MnCoNi5Pt (Pmmm): adjusting biaxial strain in the (001) plane to reach a given maximum atomic spin moment

We looked for the biaxial strain in the (001) plane that brings the maximum atomic spin moment of MnCoNi5Pt (Pmmm) to 3.271 μB (tolerance 0.004 μB), calculating with PBE in Quantum ESPRESSO 7.5. The settings open to us are limited to -1.5, -1, -0.5 and 0 %.

We started at 0 %, which gives 3.358 μB.
Starting from an extreme setting gave a value above the target. That leaves only the settings on one side, and −0.5 % comes next, at 3.329 μB.
The last two points, joined by a straight line, meet the target at about −1.50 %. We used −1.5 %, the nearest setting, which gives 3.269 μB.
That meets the tolerance, and the search finishes after three runs.